Matching a target net spin moment per atom among crystals that contain iron

The search covers 8 crystals that contain iron. The goal is a net spin moment per atom of 0.6 μB, within 0.1 μB. Each candidate is calculated in turn with PBE in VASP.

Earlier calculations provide the density of states near the Fermi level of every candidate. The table shows them.

| candidate | structure | DOS within 0.2 eV of the Fermi level (states/eV per atom) |
|---|---|---|
| FeSnBi2O6 | Cm | 0.183 |
| FeNi2Ge | P4/mmm | 0.755 |
| FeCoNi2 | Cmmm | 0.797 |
| Fe2NiAu | P2/m | 0.869 |
| Fe4Co3Ni | Cmmm | 1.024 |
| FeCuSeO | P3m1 | 0.658 |
| FeSe | rock salt | 1.925 |
| LaYFe2O6 | P4/mmm | 0.502 |

In crystals that contain iron, density of states near the Fermi level and net spin moment per atom mostly rise together, according to earlier results. So a higher density of states near the Fermi level points to a larger net spin moment per atom. This guides the choice. First comes FeCuSeO, with a net spin moment per atom of 1.1 μB. Since this exceeds the target, the search moves to a lower density of states near the Fermi level. FeSnBi2O6 has 0.183 states/eV per atom and gives 0.4 μB. The linear estimate from the last two results is a density of states near the Fermi level of about 0.319 states/eV per atom. Among the remaining candidates, LaYFe2O6 is nearest, with 0.502 states/eV per atom. The result is 0.6 μB. This crystal meets the target of 0.6 μB. The search stops here.